Locating a target Young's modulus among crystals that contain aluminium

Here the task is to find, among 11 crystals that contain aluminium, a crystal with a Young's modulus of 378 GPa, within 10 GPa. The Young's modulus is calculated in UPET 0.3.1 with PET-MAD-S 1.6+D3(BJ), candidate by candidate. Previous calculations provide the formation energy for all candidates.

```
candidate      structure  formation energy (eV/atom)
Sc2AlIn3N6            Cm                     −0.9512
Al2GaBN4           I-42m                     −1.2118
AlGa4Sb5             I-4                     −0.2146
Al8Se7S             P3m1                     −0.8368
Al4N3F3               C2                     −2.2196
Sc2Al2InN5          R-3m                     −1.4674
Al2Ga3InN6            P1                     −0.9260
Al2Ga2SbAs3         Amm2                     −0.4133
Al3Ga2In5As10         Pm                     −0.4342
Al4Se3S            P-6m2                     −0.8638
Sc4AlIn3N8            Cm                     −1.3015
```

For crystals that contain aluminium, previous results indicate that the Young's modulus is mostly lower where the formation energy is higher. The search uses this to select candidates. The calculation for the first candidate, Sc2AlIn3N6, yields 153 GPa. The value falls short of the target, so the search moves to a lower formation energy, taking Sc2Al2InN5 (−1.4674 eV/atom). Its result is 385 GPa. The value matches 378 GPa within the tolerance, so this is the crystal sought.